Which of 12 crystals of space group P2/m reaches a formation energy of -2.5678 eV/atom within 0.1000 eV/atom? I address this with PBEsol calculations in the unnamed code, one candidate after another. I start from the mean nearest-neighbour distance values of the candidates, known from earlier calculations and collected in the following table.

```
candidate  mean nearest-neighbour distance (Å)
CrMoGe2S2                                2.352
Th3B2C3                                  2.059
TaNb3S8                                  2.419
TaNb3Se8                                 2.548
In2Ag9Sb                                 2.916
Zr5HfN6                                  2.258
Ta5Nb                                    2.831
RbKBi2F8                                 2.381
Hf4Si3Ge                                 2.703
Zr3TiO8                                  2.033
TaNb3O8                                  1.998
TiNbMo2                                  2.703
```

Since earlier results for crystals of space group P2/m mostly pair a larger mean nearest-neighbour distance with a higher formation energy, I use the mean nearest-neighbour distance to pick which candidate to try. The first candidate is TaNb3S8, for which I obtain -0.9774 eV/atom. Too high. A crystal with a smaller mean nearest-neighbour distance comes next, namely TaNb3O8 at 1.998 Å, which gives -2.6151 eV/atom. I therefore take this crystal as the one I was looking for, since its result meets the target within the tolerance. In total I made two runs.